## Band gap across crystals of space group Cm

This page tracks a search among 14 crystals of space group Cm. The goal is a band gap of 0.7 eV, give or take 0.1 eV. Candidates are calculated one by one with PBEsol in VASP. We already have formation energies for all candidates from earlier calculations. They are listed below.

```
candidate,formation energy (eV/atom)
Zn3Cd4Te6Se,-0.4057
Cd2Bi2S4IBr,-0.5888
Al4Ga4PN7,-0.8648
CaHf2ZnO4F4,-3.2693
Li4Sb3Br3,-0.8430
Hf2TiSnO8,-3.0166
MgZn3S4,-0.9519
LaY2Sc3O9,-3.5443
Mg5SnO6,-2.3737
Al3Ga2As2P3,-0.4496
ZnHgSnTe3,-0.1465
Al3GaGeSb2Te,-0.1268
NiPdPt2Ir4Si8,-0.7412
Ti2TaNbAl8,-0.3698
```

We pick candidates using earlier results for crystals of space group Cm. In that group, a higher formation energy mostly means a smaller band gap.

Candidate 1 is Ti2TaNbAl8. It gives 0.0 eV.

This is too low. So we pick a crystal with a lower formation energy: MgZn3S4, at -0.9519 eV/atom. It gives 2.3 eV.

A linear estimate from the last two points suggests a formation energy near -0.5470 eV/atom. The closest remaining crystal is Cd2Bi2S4IBr, at -0.5888 eV/atom. The result is 1.7 eV.

Above target. The next choice is Zn3Cd4Te6Se, with a higher formation energy of -0.4057 eV/atom. Its result is 0.7 eV.

This crystal matches the target within the tolerance. The search is done.